Selection of a crystal by maximum zone-centre phonon frequency without LO shift from crystals of space group I-4

Which of 13 crystals of space group I-4 has a maximum zone-centre phonon frequency without LO shift of 405 cm⁻¹, within 20 cm⁻¹? The maximum zone-centre phonon frequency without LO shift is calculated with PET-OMAD-S in UPET, one candidate at a time. Known beforehand for all candidates is the mean atomic mass, given here:

| candidate | mean atomic mass (u) |
|---|---|
| MgGa2GeN4 | 37 |
| Be2GeSnP4 | 42 |
| In2CdS4 | 67 |
| InTlCu2Se4 | 95 |
| ZnCuAgSiSe4 | 73 |
| AlHgBiTe4 | 135 |
| GaCu2BTe4 | 90 |
| GaInB2N4 | 33 |
| MgAg2SnS4 | 61 |
| In2CdTe4 | 122 |
| Ga2HgS4 | 67 |
| In2CdSe4 | 94 |
| AlGaHgTe4 | 115 |

For crystals of space group I-4, earlier results link a higher mean atomic mass to a lower maximum zone-centre phonon frequency without LO shift in most cases. Candidates are chosen with this in mind.

The calculation for GaInB2N4 comes first and yields 845 cm⁻¹. The result exceeds the target. Next comes InTlCu2Se4, whose mean atomic mass is higher at 95 u. Result: 201 cm⁻¹. Linear estimate from the last two results: a mean atomic mass of about 75 u. The closest remaining candidate is ZnCuAgSiSe4, at 73 u. Result: 392 cm⁻¹. This crystal is the one sought, and the search stops after three runs.